Crystals that contain nitrogen: identification of a crystal with a specified density

A crystal with a density of 5.54 g/cm³ (tolerance 0.40 g/cm³) is sought among 11 crystals that contain nitrogen. Each candidate is calculated in turn, using PBE in VASP. Candidates and their mean atomic masses, known in advance:

<table>
<tr><th>candidate</th><th>structure</th><th>mean atomic mass (u)</th></tr>
<tr><td>MgTl2PtC6N6</td><td>Fm-3m</td><td>49</td></tr>
<tr><td>Sc2AlN2</td><td>P-6m2</td><td>29</td></tr>
<tr><td>Y2AsN</td><td>P4/mmm</td><td>67</td></tr>
<tr><td>GaIn3SbN</td><td>P-6m2</td><td>92</td></tr>
<tr><td>SrRhN2</td><td>P4/mmm</td><td>55</td></tr>
<tr><td>Ta3RhN4</td><td>P4/mmm</td><td>88</td></tr>
<tr><td>Hf3N</td><td>P6_3/mmc</td><td>137</td></tr>
<tr><td>ScGa2N3</td><td>P6/mmm</td><td>38</td></tr>
<tr><td>AlGa3N2</td><td>P1</td><td>44</td></tr>
<tr><td>Zn2GeN2</td><td>P6/mmm</td><td>46</td></tr>
<tr><td>Zr2Al3N5</td><td>I4/mmm</td><td>33</td></tr>
</table>

The selection was guided by earlier results for crystals that contain nitrogen, according to which those with a higher mean atomic mass mostly have a higher density.

For Hf3N, taken first, the density is found to be 13.05 g/cm³. Since the result is too high, Y2AsN follows, its mean atomic mass being lower at 67 u. It gives 5.51 g/cm³. This matches the target within the tolerance, and the search ends with this crystal.